Question: at which biaxial strain in the (0001) plane does the volume per atom of TaMoTe2S2 (P3m1) reach 22.08 Å³, within 0.04 Å³? Calculations with PBE+D3(BJ) in VASP are used to answer it. The settings at which a run can be performed are 0, +0.8, +1.6 and +2.4 %, and no intermediate values are available.

Run 1 is made at 0 %. Result: 21.19 Å³.
So far the result is too low. It is known that stretching a crystal usually gives it more volume. The next setting is therefore +0.8 %, and it yields 21.48 Å³.
The last two runs define a straight line that meets the target at about +2.46 %. At +2.4 %, the nearest setting available, the result is 22.06 Å³.
The result matches 22.08 Å³ within the tolerance. The search ends here.